This search looks for the biaxial strain in the (001) plane that gives RuTe2 (Pa-3) a volume per atom of 22.306 Å³, to within 0.060 Å³. Each run is an r2SCAN calculation in the unnamed code. Calculations are available only at 0, +1, +2 and +3 %.

The first run is made at +2 %. The result is 23.021 Å³. The result so far was too high. Since stretching a crystal usually gives it more volume, the next run used +1 %. It gave 22.645 Å³.

A linear estimate from the last two runs puts the target near +0.1 %. The closest setting is 0 %, which gives 22.275 Å³. This is close enough to the target. The search took three runs in all.